# Screening films that contain iron for a target net spin moment per atom

Task: among 13 films that contain iron, locate one whose net spin moment per atom lies within 0.1 μB of 0.6 μB. Each candidate gets its own PBEsol calculation in the unnamed plane-wave code.

For each candidate, the mean nearest-neighbour distance is already known from earlier calculations. The table collects these values.

\begin{tabular}{lrrr}
\hline
candidate & crystal structure & film & mean nearest-neighbour distance (Å) \\
\hline
Fe3Sn(110) & Fm-3m & 4.2 Å & 2.455 \\
FeNi(10-10) & R-3m & 4.3 Å & 2.373 \\
Fe5CoNi4(110) & P2/m & 8.5 Å & 2.408 \\
CrFe2(10-10) & P-3m1 & 6.9 Å & 2.348 \\
GaFe3(311) & Cu3Au type & 6.5 Å & 2.428 \\
MnFeB2(100) & Pmn2\_1 & 7.4 Å & 1.923 \\
Sr2FeClO3(100) & P4/nmm & 9.7 Å & 2.230 \\
Mn4Fe9Pd2(001) & – & 13 Å, Pd at the surface & 2.414 \\
FeMoSi2(100) & P2\_1 & 9.3 Å & 2.343 \\
Fe2Ni3(10-11) & R-3m & 4.3 Å & 2.315 \\
MnFeNiPt(110) & P4mm & 9.5 Å & 2.467 \\
V2AlFe3(110) & P4/mmm & 8.0 Å & 2.347 \\
Fe2Co(010) & Fmmm & 9.9 Å & 2.395 \\
\hline
\end{tabular}

Within films that contain iron, earlier results show that a larger mean nearest-neighbour distance mostly means a larger net spin moment per atom. The search relies on this rule for these crystals only.

The calculation for Mn4Fe9Pd2(001), our first pick, gives 1.7 μB. The result lies above the target. Next is Sr2FeClO3(100), whose mean nearest-neighbour distance is smaller (2.230 Å), and it yields 0.6 μB. That matches 0.6 μB, and the search ends with this crystal after two runs.